# Finding the pressure that gives GaAs (wurtzite) a chosen density

The density of GaAs (wurtzite) should come to 5.131 g/cm³, within 0.008 g/cm³. The question is which pressure achieves this. Runs with SevenNet-l3i5 in SevenNet 0.13.0 are used to find out. The search is limited to 0, 0.5, 1 and 2 GPa. Runs cannot be made at any other setting.

First run: at 2 GPa, the value is 5.215 g/cm³. So far the result is too high. Since pressure raises the density, the search moves to 0.5 GPa. That run gives 5.092 g/cm³. The last two runs suggest, on a straight line, a setting of about 0.98 GPa. The nearest available one is 1 GPa. At 1 GPa, the value is 5.134 g/cm³. That is close enough to 5.131 g/cm³. No further runs are needed.